For LuGa3O6 (Cm), the share of Ga replaced by Al that brings the volume per atom to 11.036 Å³ within 0.050 Å³ was sought through calculations with PBE in VASP 6.6.1. Calculations can be performed only at the following settings: 0, 33.3, 66.7 and 100 %.

The first run, at 33.3 %, gave 11.640 Å³. The result exceeds the target. Since one run cannot indicate the direction, a further run was made at 66.7 %, which yielded 11.463 Å³. The last step went in the right direction but not far enough, so the next run was made further on, at 100 %. It gave 11.035 Å³. The value agrees with the target of 11.036 Å³ within the tolerance, and the search was therefore stopped after three runs.